The study seeks the share of Al replaced by Ga at which Al2O3 (C2/m) has a band gap of 3.401 eV, within 0.100 eV. We run PBEsol in VASP to find it. Runs are available at 0, 25, 50, 75 and 100 % and at no other setting.

Our first run uses 50 % and returns 3.144 eV. The result is too low. One point does not fix the direction, so we test 0 %, which yields 4.536 eV. Because 0 % and 50 % give values on either side of the target, we calculate at 25 %, between them. It gives 3.691 eV. No available setting meets the tolerance. The neighbouring settings 25 % and 50 % bracket the target of 3.401 eV, yet both miss it. Of the two, 50 % comes closest at 3.144 eV. Linear interpolation places the target at about 38 %.